### Looking for the right ionisation energy among films that contain magnesium

Which of 10 films that contain magnesium has an ionisation energy of 6.08 eV, within 0.09 eV? We calculate the ionisation energy with HSE06@PBE in GPAW, one candidate at a time. Before these calculations, all structures were relaxed with r2SCAN.

From earlier calculations we already know the band gap of every candidate. Here they are:

```
candidate          crystal structure    film  band gap (eV)
MgZn2Cd3O6(10-10)               P31m  10.1 Å          2.291
MgZn2Te3(100)                   Imm2   4.4 Å          3.375
MgBe2As2(11-20)                P-3m1   7.5 Å          1.728
MgAl2C2(10-11)                 P-3m1  10.5 Å          2.352
BaMgC2O6(11-20)                 R-3m   5.0 Å          5.759
MgS(10-10)                    P6_3mc   6.9 Å          3.832
NaMgSb(101)                   P4/nmm  11.8 Å          1.118
Mg2Zn4Te3S3(010)                  Cm   6.2 Å          3.236
MgCdTe2(11-20)                  P3m1   9.2 Å          2.749
MgHg2S3(11-20)                  P3m1   4.1 Å          2.753
```

Among films that contain magnesium, earlier results show the ionisation energy mostly rising with the band gap: a larger band gap usually means a higher ionisation energy. This guides the search.

Our first run is for MgAl2C2(10-11), which gives 4.06 eV. Too low. Next is MgS(10-10), whose band gap is larger, at 3.832 eV. Its result is 7.36 eV. From a linear estimate based on the last two runs, the target should lie at a band gap near 3.258 eV. The closest candidate left is Mg2Zn4Te3S3(010), with 3.236 eV. Its result is 6.35 eV. Since we are above the target, we move to a smaller band gap and try MgHg2S3(11-20), with a band gap of 2.753 eV. This gives 6.55 eV. This goes against the rule of thumb: MgHg2S3(11-20) takes us further from the target. Clearly the band gap is not the only factor, and the search goes on. We need a lower result, which points to a smaller band gap. MgCdTe2(11-20), with 2.749 eV, gives 6.09 eV. This is within the tolerance, so this crystal is the one we were looking for.